The aim is to identify, among 11 crystals of space group P4/mmm, one with a longitudinal speed of sound of 3.416 km/s within 0.100 km/s. The candidates are calculated one after the other with PET-OMat-S in UPET 0.3.1.

The table below lists the volume per atom of the candidates, as obtained in earlier calculations.

| candidate | volume per atom (Å³) |
|---|---|
| ZrHfN2 | 11.89 |
| TiRu2Mo | 14.72 |
| TaMoC2 | 10.84 |
| SnPbTeS | 30.32 |
| TaAl2Co | 14.48 |
| Fe9CoPt2 | 12.60 |
| SnPb3Te2S2 | 31.10 |
| Mn6Ni2CN | 11.43 |
| TiNiSi2 | 12.82 |
| Al5FeCu4 | 12.89 |
| NaAs | 20.55 |

Earlier results for crystals of space group P4/mmm show that those with a larger volume per atom mostly have a lower longitudinal speed of sound. This is used to guide the choice of candidates. The search begins with Al5FeCu4, and its longitudinal speed of sound is found to be 5.687 km/s. This result is too high, so a crystal with a larger volume per atom is taken next: SnPb3Te2S2, with a volume per atom of 31.10 Å³. It gives 3.295 km/s. If the last two results are joined by a straight line, the target corresponds to a volume per atom of about 30.18 Å³. Among the remaining crystals, SnPbTeS, at 30.32 Å³, lies nearest. It yields 3.363 km/s. The target of 3.416 km/s is met within the tolerance, and the search among the crystals ends here.